### A search of crystals that contain hydrogen for a target density of states near the Fermi level

The task is to find, among 13 crystals that contain hydrogen, a crystal whose density of states near the Fermi level is 0.07 states/eV per atom, allowing a deviation of 0.01 states/eV per atom. We calculate the candidates one after another with r2SCAN in GPAW.

The following table gives the volume per atom for every candidate. These values were obtained in earlier calculations.

```
candidate         structure  volume per atom (Å³)
LiCuH2               P4/mmm                   8.0
PdH               rock salt                   8.7
ScH2               fluorite                   9.0
TiH2                 rutile                   8.1
Ag2PdH4              I4/mmm                  10.7
CsZnH3     cubic perovskite                  13.7
ZnAuH2               P4/mmm                  12.6
ZrH2                 I4/mmm                   9.1
TiH                P4_2/mmc                   9.9
LiZnH2               P4/mmm                   9.1
Zn2PH                 P-6m2                  16.0
GaGePbH                P3m1                  19.2
K2SnPbH6             P4/mmm                  17.0
```

To choose among the candidates, we can draw on earlier results for crystals that contain hydrogen. In these, crystals with a larger volume per atom mostly have a lower density of states near the Fermi level. A first calculation is made for ScH2. The result is 0.22 states/eV per atom. We are above the target, so we look for a larger volume per atom. The choice falls on ZnAuH2, with 12.6 Å³, which gives 0.13 states/eV per atom. Assuming a straight line through the two most recent points, the target should correspond to a volume per atom of about 15.0 Å³. We therefore calculate Zn2PH, whose volume per atom of 16.0 Å³ is closest, and obtain 0.03 states/eV per atom. The last two results define a straight line, which reaches the target at a volume per atom of approximately 14.6 Å³. The remaining candidate nearest to this is CsZnH3, with 13.7 Å³, and it gives 0.07 states/eV per atom. Its value matches the target of 0.07 states/eV per atom within the tolerance, so this crystal is the one we sought.